The goal is the pressure at which HfSeS (C2/m) has a density of 7.5 g/cm³, to within 0.1 g/cm³. Runs use PBE+D3(BJ) in VASP 6.6.1. Settings available for runs: 0, 1.5, 3, 4.5 and 6 GPa. Intermediate values are not covered.

The first run, at 1.5 GPa, gives 7.2 g/cm³. The current result is too low, and pressure raises the density. The search therefore moves to 4.5 GPa and obtains 7.7 g/cm³. A straight line through the two latest runs hits the target near 3.3 GPa, so the next run is at 3 GPa. It gives 7.5 g/cm³. This meets the target of 7.5 g/cm³ within tolerance, and the search ends after three runs in total.